Search for a specified mean nearest-neighbour distance in crystals that contain sulfur

This section identifies which of 15 crystals that contain sulfur reaches a mean nearest-neighbour distance of 2.62 Å to within 0.02 Å. Each candidate is calculated in turn with PBEsol in VASP 6.6.1.

The table below gives the known mean atomic mass for every candidate.

```
candidate,structure,mean atomic mass (u)
Ag2BiAsS4,C2/m,78.49
Na2Cd3Se3S,R3m,72.46
V2SeS,P-6m2,53.23
ZnSnS2,R-3m,62.05
Zn3Bi2S2Cl8,C2/m,64.12
MgPb2S3,P-3m1,89.15
Al2S3,R-3c,30.03
Pt2Sn2Te2Se3S3,Pm,101.32
Pb3Se2S,P-3m1,135.27
Ge2Sn2Te3S,Pmmm,99.69
MgS,R3m,28.18
Hg3SeS2,P3m1,124.14
ZrS,zinc blende,61.64
Sn2Pb2SeS3,Pm,103.37
MgSnPb3S5,I4mm,92.49
```

For crystals that contain sulfur, earlier results indicate that the mean nearest-neighbour distance is mostly larger where the mean atomic mass is higher. This trend guides the search.

Ge2Sn2Te3S is calculated first and gives a mean nearest-neighbour distance of 2.93 Å.

To lower the result, we select ZrS, with a lower mean atomic mass of 61.64 u. Its value is 2.46 Å.

Linear estimation from the last two results points to a mean atomic mass of about 74.59 u. We take Na2Cd3Se3S, whose mean atomic mass of 72.46 u is the closest available, and obtain 2.63 Å.

With a result matching 2.62 Å, this crystal is the one sought, identified after three runs.